**Locating a prescribed minimum direct gap within crystals that contain potassium**

Which of 10 crystals that contain potassium has a minimum direct gap of 2.78 eV, within 0.10 eV? The minimum direct gap is calculated with PBE in Elk 10.4.9, one candidate at a time. All calculations start from structures relaxed earlier with r2SCAN.

The following table gives the mean atomic mass of each candidate, known before the search.

```
candidate         structure  mean atomic mass (u)
KAgBr2                P-3m1                    77
K2Te           antifluorite                    69
KBr               rock salt                    60
K2MgI4               I4/mmm                    87
K2ICl                P4/mmm                    60
KZnF3      cubic perovskite                    32
K2MgCl4              I4/mmm                    35
KI                rock salt                    83
KCl               rock salt                    37
KBiO2                  R-3m                    70
```

For crystals that contain potassium, earlier results link a higher mean atomic mass to a smaller minimum direct gap in most cases. Candidates are chosen with this in mind. For K2ICl, the first candidate, the minimum direct gap is 4.30 eV. The value is too high. The candidate KI has a higher mean atomic mass, 83 u, and its result is 3.94 eV. The result exceeds the target. Next comes K2MgI4, whose mean atomic mass is higher at 87 u. Result: 2.84 eV. With this result inside the tolerance, the crystal is identified and the search is complete after three runs.